Calculations with G0W0@PBEsol in VASP 6.6.1 serve to locate the strain along [100] under uniaxial stress at which Al3Ga2InN6 (Cm) reaches a band gap of 3.46 eV, within 0.01 eV. Before these calculations, all structures were relaxed with PBEsol. The available settings were limited to -1.5, 0, +1.5 and +3 %.

Starting at 0 %, the calculation gives 3.66 eV.
A second run at -1.5 % is needed, because the value is too high and one point alone does not show the direction. It gives 3.72 eV.
Reversing direction, the next run is made at +3 % and gives 3.46 eV.
That result lies close enough to 3.46 eV, so no further run is needed.